The question addressed here is what biaxial strain in the (001) plane gives SiC (zinc blende) a volume per atom of 10.298 Å³, to within 0.010 Å³. Each step is a calculation with Tersoff, carried out in LAMMPS. The available settings are limited to -1, -0.5, 0, +0.5 and +1 %.

The search begins at 0 %, which yields 10.355 Å³. It is known that stretching a crystal usually gives it more volume. As the value at this point was too high, −1 % was chosen next and returned 10.226 Å³. On a straight-line estimate the target falls at about −0.44 %, so the next run is at the nearest setting, −0.5 %. It gives 10.291 Å³. This meets the target within the tolerance, and the search finished after three runs.